We search 13 crystals that contain aluminium for one with a Young's modulus of 149.97 GPa, within 4.00 GPa. Each candidate is calculated in turn with LDA in GPAW 26.7.0.

The volume per atom of each candidate is known from previous calculations and is given in the table.

| candidate | volume per atom (Å³) |
|---|---|
| TiAlNi2 (Heusler) | 12.003 |
| AlCu3 (Fm-3m) | 11.654 |
| YAlIn2N4 (P2/m) | 11.708 |
| Al2CoCu (P4/mmm) | 11.711 |
| AlBAs2 (R3m) | 17.720 |
| AlGaS3 (R3c) | 17.208 |
| AlGa2P2N (I-4m2) | 16.810 |
| AlAs (wurtzite) | 22.378 |
| AlP (wurtzite) | 20.086 |
| AlTlAsP (P3m1) | 24.129 |
| GaAlP2 (P3m1) | 20.084 |
| Al2BAs2P (I-4m2) | 18.447 |
| AlGa3P4 (P-43m) | 20.081 |

Earlier results for crystals that contain aluminium show that those with a larger volume per atom mostly have a lower Young's modulus. This guides the choice of candidates.

First we calculate GaAlP2 and obtain 123.61 GPa. That falls short. A crystal with a smaller volume per atom is next, namely AlBAs2 at 17.720 Å³, giving 153.72 GPa. This crystal is the one we were looking for.